# Which of the films that contain vanadium has the wanted surface energy

This part records a search among 8 films that contain vanadium for a surface energy of 1.640 J/m², within 0.080 J/m². Each candidate was calculated on its own with PBEsol in SIESTA 5.4.2. For reference, this table shows the mean nearest-neighbour distance of each candidate from earlier calculations.

| candidate | crystal structure | film | mean nearest-neighbour distance (Å) |
|---|---|---|---|
| VNi2(001) | Immm | 18.8 Å | 2.475 |
| VBS4(100) | I-4 | 10.1 Å | 1.961 |
| VC(001) | rock salt | 4.1 Å | 2.002 |
| VGeO4(010) | Cmmm | 6.4 Å | 1.827 |
| TiVSi4(010) | Amm2 | 5.2 Å | 2.479 |
| VNiPt(001) | C2/c | 8.5 Å | 2.497 |
| TiVCN(110) | P4/mmm | 8.3 Å | 2.003 |
| BiVO4(110) | I4_1/amd | 5.2 Å | 1.809 |

The choice of candidates follows earlier results for films that contain vanadium: there, those whose mean nearest-neighbour distance is larger mostly have a surface energy that is higher as well.

I calculated TiVSi4(010) first. The result was 2.223 J/m².

Since the result was too high, the next candidate needed a smaller mean nearest-neighbour distance. I chose TiVCN(110), with 2.003 Å, and got 1.653 J/m².

That matches the target of 1.640 J/m² within the tolerance, which makes this crystal the one sought. The search took two runs.